# Finding a crystal with a given band gap among crystals that contain potassium

The aim of this search is to find which of 12 crystals that contain potassium has a band gap of 4.505 eV, within 0.100 eV. The band gap is calculated with WC in ABINIT 10.8.3 for one candidate at a time. The crystal structures were not relaxed with the method used for the properties but, in a preceding step, with r2SCAN. The known values of the mean atomic mass for the candidates are collected in the following table.

| candidate | mean atomic mass (u) |
|---|---|
| KPTeH2O3 (Cm) | 31.0 |
| KNbO3 (R3m) | 36.0 |
| K3I2Cl (P-3m1) | 67.8 |
| KPbBr3 (cubic perovskite) | 97.2 |
| K2PtCl6 (Fm-3m) | 54.0 |
| K2GaBO4 (F-43m) | 27.8 |
| KPbCl3 (cubic perovskite) | 70.5 |
| Rb2KInF6 (Fm-3m) | 43.9 |
| CsKGe2I6 (R3m) | 107.9 |
| K2ScBO4 (F-43m) | 24.7 |
| KN3 (R-3m) | 20.3 |
| K3AuO (Pm-3m) | 66.1 |

Earlier results suggest a useful rule for crystals that contain potassium: where the mean atomic mass is higher, the band gap is mostly smaller. The search followed this rule in choosing candidates.

Starting with K2ScBO4, the calculated band gap is 2.966 eV. Since the result lies below the target, the next candidate should have a lower mean atomic mass. This is KN3, with 20.3 u, and its calculation gives 4.446 eV. This crystal therefore meets the target of 4.505 eV, and no further candidates need to be examined.